# Searching crystals of the Cu3Au type for a chosen Fermi velocity

Candidate by candidate, LDA calculations in VASP 6.6.1 test 16 crystals of the Cu3Au type for a Fermi velocity within 0.4 ×10⁵ m/s of 2.0 ×10⁵ m/s. The table below shows the mean nearest-neighbour distance of every candidate, taken from earlier calculations.

| candidate | mean nearest-neighbour distance (Å) |
|---|---|
| TiPt3 | 2.74 |
| Ru3Ge | 2.67 |
| MnNi3 | 2.44 |
| MgIn3 | 3.19 |
| VIr3 | 2.68 |
| Fe3Au | 2.59 |
| NiPt3 | 2.69 |
| NbZn3 | 2.72 |
| Pt3Sn | 2.82 |
| HfRh3 | 2.73 |
| InPt3 | 2.81 |
| Ni3Au | 2.55 |
| NbIr3 | 2.74 |
| Ni3Pd | 2.51 |
| VZn3 | 2.63 |
| InAu3 | 2.92 |

Earlier results for crystals of the Cu3Au type show that those with a larger mean nearest-neighbour distance mostly have a higher Fermi velocity as well. This trend guides the choice of candidates.

For NbIr3, the first candidate, the calculation returns 6.1 ×10⁵ m/s.

To bring the value down, we try Ni3Pd, with a mean nearest-neighbour distance of 2.51 Å, which is smaller. It returns 2.5 ×10⁵ m/s.

Drawing a straight line through the latest two points, we expect the target at a mean nearest-neighbour distance of about 2.48 Å. MnNi3, with 2.44 Å, is the nearest choice and returns 1.9 ×10⁵ m/s.

With that, the search finds its crystal and ends.